To find a crystal among 12 crystals of space group I422 with a Young's modulus of 39.96 GPa (within 5.00 GPa), candidates were calculated one after another at the PET-OMAD-S level using UPET. Table entries below give the formation energy of each candidate as known from earlier calculations.

| candidate | formation energy (eV/atom) |
|---|---|
| PtRhPb4 | −0.100 |
| ZnAl4Pt | −0.361 |
| In4CuAg | −0.019 |
| Hf4ZnSi | −0.468 |
| ZnAl4Pd | −0.289 |
| Al4CuIr | −0.416 |
| ZnAl4Cu | −0.059 |
| Na4MgCu | 0.166 |
| Na4MgCd | 0.023 |
| Na4MgAg | 0.047 |
| V10SiPbB4 | −0.483 |
| KNaAl2Te4 | −0.697 |

For crystals of space group I422, earlier results indicate that the Young's modulus is mostly lower where the formation energy is higher. We use this to guide the choice.

1. A first calculation for PtRhPb4 gives 67.66 GPa.
2. The value lies above the target, and the next candidate, In4CuAg, has a higher formation energy of −0.019 eV/atom. It yields 46.14 GPa.
3. On a linear estimate, the target should be met at a formation energy near 0.004 eV/atom. Na4MgCd, with a formation energy of 0.023 eV/atom, is the nearest of the remaining crystals and gives 10.37 GPa.

The search therefore concludes without finding a suitable crystal. According to the guiding rule and the values obtained so far, the formation energy of the wanted crystal should lie between −0.019 eV/atom and 0.023 eV/atom, but every untried candidate lies outside this window. The nearest value, 46.14 GPa, was found for In4CuAg.